## Finding the strain along [001] under uniaxial stress at which BeBr2 (Ibam) reaches a given volume per atom

The task is to determine at which strain along [001] under uniaxial stress the volume per atom of BeBr2 (Ibam) comes to 26.17 Å³ within 0.02 Å³. Each run is a PET-OMat-S+D3(BJ) calculation in UPET. Runs are available only at -3.6, -2.4, -1.2 and 0 %, and no intermediate settings may be used.

The first run, at 0 %, gives 26.33 Å³. At this stage the value is too high. It is known that stretching a crystal usually gives it more volume, and so the setting -1.2 % should bring the value closer to the target. The run gives 26.16 Å³. This falls within the tolerance, and with it the search ends after two runs in all.